Which biaxial strain in the (001) plane gives SrIr2 (cubic Laves) the volume per atom we want

Take SrIr2 (cubic Laves). Which biaxial strain in the (001) plane gives it a volume per atom of 18.81 Å³, to within 0.02 Å³? We'll find out by running PBEsol in VASP. The choices are -1, 0, +1 and +2 %. Those are the only settings we can run.

Start with 0 %. It comes out at 18.64 Å³.

Right now we are too low. Here is the physics: stretching a crystal usually gives it more volume. That points to +1 %. The result is 18.80 Å³. Close enough to 18.81 Å³. We can stop.